We searched among 9 crystals that contain aluminium for one with a mean nearest-neighbour distance of 1.97 Å, within 0.03 Å, calculating the mean nearest-neighbour distance with MACE-MPA-0 in MACE for one candidate at a time. Each candidate's mean atomic mass was known beforehand and is given in the table below.

```
candidate     structure  mean atomic mass (u)
BaTiAl2O6        P2_1/m                 33.52
La2Y2Al2O9         P3m1                 43.57
Y2AlN3            P-3m1                 41.14
Al4NiPtRu2       P4/mmm                 70.48
Al2GaAsP2            Cm                 43.43
Cr4AlCuTe8        F-43m                 94.24
MgSc2Al2CdO8         Pm                 29.18
La2AlGa3Ni2        Amm2                 78.92
Ta3Al3N8             Pm                 52.56
```

Earlier results for crystals that contain aluminium link a higher mean atomic mass to a larger mean nearest-neighbour distance in most cases, and this tendency served as a guide in choosing among them. The first candidate, Al4NiPtRu2, gives a mean nearest-neighbour distance of 2.58 Å. The value exceeds the target, and we therefore selected MgSc2Al2CdO8, whose mean atomic mass of 29.18 u is lower. Its calculation gives 1.96 Å. This candidate is accordingly the crystal in question, which brought the search to an end.